We look for the pressure at which ZrO2 (fluorite) has a band gap of 3.312 eV, within 0.006 eV, and run LDA calculations in FLEUR to find it. Before these calculations, we relax all crystal structures with PBEsol. The data set contains runs at 0, 3, 6, 9 and 12 GPa only.

We start at 9 GPa and obtain 3.364 eV. Too high, but one run leaves the direction unknown. We therefore run at 3 GPa, which yields 3.309 eV. The result is close enough to the target, and no further run is needed. Interpolated between the runs, exactly 3.312 eV corresponds to about 3.33 GPa.